## Pressure as a handle on the mean nearest-neighbour distance of CdGeO3 (R-3c)

Here's the question: at which pressure does the mean nearest-neighbour distance of CdGeO3 (R-3c) reach 1.9553 Å, to within 0.0030 Å? We answer it with PET-OMAD-S calculations in UPET 0.3.1. Our options for the calculation are 0, 5, 10 and 20 GPa. Any answer has to be one of these.

We start at 0 GPa and get 1.9713 Å.

So far the result is too high. We know that pressure usually brings the atoms closer together. That points us to 10 GPa, which comes out at 1.9425 Å.

Put a straight line through the last two results and it crosses the target around 5.6 GPa. The closest setting on offer is 5 GPa, which gives 1.9560 Å.

Here the result is inside the tolerance, and the search is done after three runs.